Target: an effective hole mass of 0.417 mₑ, within 0.070 mₑ. The candidates are 10 crystals that contain zirconium. Their effective hole mass is calculated one by one with PBE in CP2K 2026.2. Earlier calculations give the minimum direct gap of each candidate. The table lists them.

```
candidate          minimum direct gap (eV)
ZrS2O6 (Pa-3)                        3.335
Y2ZrHgO6 (P2_1/c)                    2.404
Zr3HfS8 (Pmm2)                       0.953
ZrO2 (Pca2_1)                        3.973
ZrGeO3 (Amm2)                        3.050
Sr2ZrTiO6 (Fm-3m)                    2.340
LaZrTaO6 (P312)                      4.303
ZrTi3O8 (Pm)                         3.038
PbZrO3 (P4mm)                        2.603
Li4ZrS3O (Cmc2_1)                    2.663
```

Earlier results cover crystals that contain zirconium. In them, a larger effective hole mass usually accompanies a larger minimum direct gap. That trend guides which candidate comes next.

A first calculation for ZrTi3O8 gives 4.446 mₑ. The result is above the target. So a crystal with a smaller minimum direct gap comes next: Zr3HfS8, at 0.953 eV. It yields 0.388 mₑ. This is the crystal sought. The search is complete.